**Finding the strain along [100] under uniaxial stress that gives GaAlN2 (Pmn2_1) a chosen transverse strain**

Problem: find the strain along [100] under uniaxial stress for which the calculated transverse strain of GaAlN2 (Pmn2_1) lies within 0.050 % of 0.292 %. Method: PET-OMat-S, in UPET. Only the following settings are available for runs: -2.4, -1.2, +1.2 and +2.4 %.

The run at +1.2 % comes first and gives −0.270 %. Here a crystal that is stretched in one direction usually shrinks across it. With the value so far too low, that places the next run at −2.4 %, and the result there is 0.528 %.

From a straight line through the last two points we estimate −1.3 %. The closest setting available is −1.2 %, giving 0.265 %. This is within the tolerance, so −1.2 % is our answer, with a value of 0.265 % after three runs.